Among 12 crystals that contain platinum, one was sought whose transverse speed of sound came to 2.511 km/s, to within 0.040 km/s. The candidates were calculated one by one with MACE-MPA-0, using MACE.

The table below lists the mean atomic mass of the candidates, which was known before the search began.

| candidate | mean atomic mass (u) |
|---|---|
| CuPt8 (I4/mmm) | 180.47 |
| Fe2Ni6Pd3Pt (Pmm2) | 81.52 |
| Ni3Pd2PtSi3 (Amm2) | 74.25 |
| LiPt3 (Cu3Au type) | 148.05 |
| Cu5Pt (P-3m1) | 85.47 |
| CoCuPt (P3m1) | 105.85 |
| ZnPt5Si (P4/mmm) | 152.69 |
| VNiPt (P4/nmm) | 101.57 |
| Pt2SiGe (Pmn2_1) | 122.72 |
| PdPt3Te7Se (P1) | 138.65 |
| Pt6SiGe2 (P-62m) | 149.31 |
| FeCoNi4Pt6 (I4/mmm) | 126.67 |

For crystals that contain platinum, earlier work had found that the transverse speed of sound tended to be lower when the mean atomic mass was higher. This served as a guide in choosing candidates.

1. The first crystal calculated was VNiPt. Its transverse speed of sound came out at 1.370 km/s.
2. Too low a value led to Ni3Pd2PtSi3, whose mean atomic mass of 74.25 u was lower. The calculation gave 2.508 km/s.

This crystal matched the target, and the search was complete after two runs.